## Search over biaxial strain in the (001) plane for a wanted mean nearest-neighbour distance of Ba2HfTiO6 (P4/mmm)

Runs with PBEsol in VASP were made to find the biaxial strain in the (001) plane at which Ba2HfTiO6 (P4/mmm) had a mean nearest-neighbour distance of 2.1787 Å, within 0.0010 Å. Only the settings 0, +1, +2 and +3 % were available for the runs.

Starting at 0 %, the calculated value was 2.1714 Å. At this point the result was too low. It is known that stretching a crystal usually moves its atoms apart. The search therefore moved to +1 %, which gave 2.1794 Å. The tolerance was met at this point, and the search ended.